# Films that contain tellurium: screening for a target ionisation energy

Target for this search: an ionisation energy of 4.87 eV, within 0.03 eV, among 12 films that contain tellurium. The candidates are calculated one by one with LDA in CP2K. The structures used here are those obtained from a relaxation with PBEsol. The band gap of each candidate is known from earlier calculations and is listed below.

| candidate | crystal structure | film | band gap (eV) |
|---|---|---|---|
| Sn2TeSe(11-20) | R-3m | 8.7 Å | 0.53 |
| Pb5Te2Se3(100) | C2/m | 6.4 Å | 0.76 |
| InTe(101) | I4/mcm | 8.1 Å | 0.16 |
| SnTe(001) | rock salt | 9.4 Å | 0.23 |
| Ge3SnTe2Se2(010) | Cm | 6.2 Å | 0.55 |
| Zn5TeSeS3(100) | Imm2 | 7.9 Å | 1.48 |
| Pb5Te2S3(11-20) | R-3m | 4.3 Å | 1.39 |
| NaBiTe2(11-20) | R3m | 5.2 Å | 0.95 |
| Pb3Te2Se(10-10) | P-3m1 | 11.6 Å | 0.33 |
| CsInTe3(010) | P2_1/c | 6.6 Å | 1.50 |
| Pb5Te2Se2S(010) | R3m | 8.8 Å | 0.93 |
| Zn2Hg3Te4Se(11-20) | R3m | 6.6 Å | 1.21 |

The choice is guided by a trend seen in earlier results for films that contain tellurium: where the band gap is larger, the ionisation energy is mostly higher as well.

First, Zn5TeSeS3(100) was calculated, giving 5.25 eV. The result exceeds the target. The next candidate is therefore Pb5Te2Se2S(010), whose band gap is smaller at 0.93 eV. Its result was 4.99 eV. A linear estimate from the last two results placed the target at a band gap of about 0.68 eV. The nearest candidate left was Pb5Te2Se3(100) (0.76 eV), which gave 4.89 eV. The result matches the target of 4.87 eV, so this is the crystal that was looked for. The search took three runs.